For SrHfO3 (Imma), the biaxial strain in the (001) plane is varied until the density is 7.647 g/cm³ within 0.030 g/cm³. All runs use PBE in VASP 6.6.1. The available settings are limited to -3, -1.5, 0, +1.5 and +3 %.

First run at 0 %: 7.504 g/cm³. The current value is too low. It is known that stretching a crystal usually lowers its density. The next setting is therefore −3 %, giving 7.828 g/cm³. The last two runs, joined by a straight line, put the target at about −1.3 %. The run at −1.5 %, nearest available, gives 7.662 g/cm³. This is within the tolerance. The search is complete after three runs.